We have 10 crystals of space group R-3m that contain nitrogen and want one with an elastic constant C44 of 118.2 GPa, allowing 4.0 GPa. Calculations with MACE-MPA-0 in MACE are made for one candidate at a time.

Below is the formation energy of each candidate, taken from earlier calculations.

```json
[
  {"candidate": "Ga2In3N5", "formation energy (eV/atom)": 0.18},
  {"candidate": "GaInN2", "formation energy (eV/atom)": 0.15},
  {"candidate": "YSc2Al2N5", "formation energy (eV/atom)": -1.51},
  {"candidate": "AlGa2In2N5", "formation energy (eV/atom)": -0.09},
  {"candidate": "YSc2In2N5", "formation energy (eV/atom)": -0.99},
  {"candidate": "YSc2Ga2N5", "formation energy (eV/atom)": -1.09},
  {"candidate": "Sc6InN7", "formation energy (eV/atom)": -1.63},
  {"candidate": "MgTl2N2", "formation energy (eV/atom)": 0.26},
  {"candidate": "MgGa2N2", "formation energy (eV/atom)": -0.45},
  {"candidate": "Zr3NbC2N2", "formation energy (eV/atom)": -1.26}
]
```

Earlier results for crystals of space group R-3m that contain nitrogen show that those with a higher formation energy mostly have a lower elastic constant C44. We use this to guide the choice.

1. The first candidate is GaInN2, and its elastic constant C44 comes out as 93.1 GPa.
2. We fall short of the target, so the next candidate is AlGa2In2N5, with a lower formation energy of -0.09 eV/atom. Its result is 99.9 GPa.
3. The value lies below the target. Moving to a lower formation energy, we calculate MgGa2N2, whose formation energy is -0.45 eV/atom, and get 20.4 GPa.
4. The value for MgGa2N2 lies further from the target, which the rule of thumb did not predict. So the formation energy is not all that matters, and we go on. We fall short of the target, so the next candidate is Sc6InN7, with a lower formation energy of -1.63 eV/atom. Its result is 120.3 GPa.

That is close enough to the target of 118.2 GPa, so this crystal is our answer.